The task is to find, among 10 crystals of space group Cm, one whose effective hole mass is 0.111 mₑ to within 0.020 mₑ. Each candidate is calculated in turn with LDA in CP2K 2026.2.

From earlier calculations we already know the band gap of every candidate. These values are collected in the following table.

```
candidate      band gap (eV)
Mg3Pb5Te6Se2             0.6
Al3AsP2                  1.7
AlGa2In2As3P2            0.5
Ga3AlAs4                 0.6
Al2GaIn2P5               1.4
Al3In2BN6                1.8
B3AsP2                   1.0
Al6As5P                  1.5
AlGa3AsP3                1.4
Ga3AsP2                  1.0
```

We can be guided by a trend seen before in crystals of space group Cm: those with a larger band gap mostly have a larger effective hole mass.

1. For the first candidate, Al6As5P, we obtain an effective hole mass of 0.256 mₑ.
2. Too high. We therefore choose B3AsP2, whose band gap is smaller (1.0 eV), and find 0.351 mₑ.
3. For B3AsP2 the result moved the wrong way. The band gap is a useful guide but not a complete one, so we continue. Since the value is too high, we look for a smaller band gap. AlGa2In2As3P2, at 0.5 eV, gives 0.111 mₑ.

This is the crystal we were looking for, so the search ends after three runs.